### Search for the biaxial strain in the (001) plane that yields a target density in GeSn3 (P-4m2)

The biaxial strain in the (001) plane at which the density of GeSn3 (P-4m2) reaches 5.736 g/cm³, within 0.008 g/cm³, is determined from PET-OMAD-S calculations performed with UPET 0.3.1. The search was confined to the discrete settings -2.4, -1.6, -0.8 and 0 %.

An initial run at -2.4 % yields 5.751 g/cm³. Because stretching a crystal usually lowers its density and the current value was too high, -0.8 % was chosen for the next run, giving 5.668 g/cm³. A setting between -2.4 % and -0.8 %, where the target is bracketed, is tried next: at -1.6 %, 5.709 g/cm³ is obtained. No setting meets the tolerance. The neighbouring settings -2.4 % and -1.6 % give results either side of the target of 5.736 g/cm³, but neither lies close enough. The nearer is -2.4 %, with 5.751 g/cm³, and a straight line between the two results reaches 5.736 g/cm³ at about -2.11 %.

The following table gives all runs described above, in the sequence in which they were carried out.

```
strain (%)  density (g/cm³)
-2.4                  5.751
-0.8                  5.668
-1.6                  5.709
```